The lattice parameter b of FeNi2Pt (Cmmm) as a function of share of Ni replaced by Pd

At which share of Ni replaced by Pd does the lattice parameter b of FeNi2Pt (Cmmm) come to 7.14 Å, within 0.01 Å? We answer this with PBEsol calculations in the unnamed plane-wave code. Runs are available at 0, 6.25, 12.5 and 25 % and at no other setting.

A first calculation at 12.5 % gives 7.26 Å. Since the value exceeds the target and one run gives no direction, we add a run at 25 %. It returns 7.38 Å.

The value moves away from the target, so the next run lies on the other side, at 0 %, and yields 7.15 Å. The result lies within the tolerance, which ends the search after three runs.